To determine the share of Si replaced by Sn at which GeSiC2 (P-4m2) attains a density of 5.076 g/cm³, within 0.090 g/cm³, a series of PET-OMat-S calculations was carried out in UPET 0.3.1. Only the settings 0, 25, 50, 75 and 100 % can be examined, as the runs are restricted to these values.

At 50 %, the initial run yields 5.570 g/cm³. Since the value exceeds the target and one run gives no indication of direction, the next calculation is placed at 25 %, yielding 5.109 g/cm³. This lies within the tolerance, and the search ended there.